### Target lattice parameter a for Si3Ge2C (Cm): search over share of Ge replaced by As

At which share of Ge replaced by As does the lattice parameter a of Si3Ge2C (Cm) come to 13.575 Å, within 0.007 Å? Calculations with r2SCAN in the unnamed code are used to answer this. Runs can be performed at 0, 8.33, 12.5 and 25 %, and at no other setting.

A first calculation at 25 % gives 13.498 Å. The first run used the extreme setting at one end of the available range, and its value was already too low. Only settings on one side of it could therefore raise the value, and the next run used 8.33 %, which gave 13.578 Å.

This meets the target within the tolerance. In total, two runs were needed. Interpolation between the runs gives about 8.96 % as the setting for exactly 13.575 Å.